Using r2SCAN in the unnamed code, I searched for the strain along [001] under uniaxial stress at which GaB6As (C2) has a volume per atom of 10.830 Å³, with a tolerance of 0.005 Å³. For this part of the report, the only settings that could be modelled were -0.5, 0, +0.5 and +1 %.

Starting at 0 % gives a value of 10.763 Å³. It is known that stretching a crystal usually gives it more volume. As the result up to this point was too low, this pointed towards +1 %, which gave 10.833 Å³. This is close enough to 10.830 Å³ to meet the tolerance, and so the search ended.